At which biaxial strain in the (001) plane does the mean nearest-neighbour distance of Sc2SiGe (Amm2) reach 2.6500 Å, within 0.0004 Å? We answer this with MACE-MPA-0 calculations in MACE. The calculations can be set up for the following settings and no others: -0.5, 0, +0.5 and +1 %.

The first run, at 0 %, gives 2.6474 Å.

So far the result is too low. We know that stretching a crystal usually moves its atoms apart. This points to +0.5 % as the next setting, which gives 2.6500 Å. This falls within the tolerance. The search is complete after two runs.